Goal: a density of 6.842 g/cm³, within 0.200 g/cm³, among 10 crystals of space group P6/mmm. One candidate per run, calculated with PBE in VASP.

The following table gives the mean atomic mass of every candidate, known in advance.

| candidate | mean atomic mass (u) |
|---|---|
| ScSi2O3 | 24.9 |
| NbB2 | 38.2 |
| TlPS4 | 60.6 |
| Al4P | 27.8 |
| AlB2As3 | 45.6 |
| Ga2Ge3O | 62.2 |
| TiNb2As3 | 76.4 |
| CsMoPb4 | 176.3 |
| Y2SiF2 | 48.8 |
| B3As | 26.8 |

Within crystals of space group P6/mmm, candidates with a higher mean atomic mass have mostly shown a higher density in earlier results, which directs the selection. The first candidate is B3As, with a density of 4.361 g/cm³. To raise the result, TiNb2As3 is tried, with a higher mean atomic mass of 76.4 u. It gives 6.752 g/cm³. The crystal therefore meets the target 6.842 g/cm³, which completes the search.